Screening crystals that contain scandium for a chosen refractive index

We seek a crystal among 9 crystals that contain scandium with a refractive index of 3.11, within 0.04. The refractive index is computed for one candidate at a time. The calculations use PBEsol in VASP. Earlier calculations give the minimum direct gap of each candidate. The table lists these values.

```
candidate  structure  minimum direct gap (eV)
Sc2AlInN4       Pmm2                    1.433
Sc2GaInN4       Pmm2                    1.688
ScCuSeS         Pmm2                    1.595
ScInN2          Pmm2                    1.381
ScAl2InN4       R-3m                    2.306
SrSc2TiO6       Imm2                    2.931
ScInO3           R3m                    2.223
RbScHf2O6     P4/mmm                    1.761
ScAl2InN4       P2/m                    1.875
```

We limit the rule to crystals that contain scandium. For these, earlier results show that a larger minimum direct gap mostly means a lower refractive index. The next candidate is chosen accordingly.

1. First candidate: ScAl2InN4 (P2/m), with a refractive index of 2.76.
2. Too low. The next candidate needs a smaller minimum direct gap. We take Sc2AlInN4, at 1.433 eV. The result is 2.92.
3. This is too low. So a crystal with a smaller minimum direct gap comes next. That is ScInN2, with a minimum direct gap of 1.381 eV. It gives 3.10.

This matches the target of 3.11. The crystal sought is found after three runs.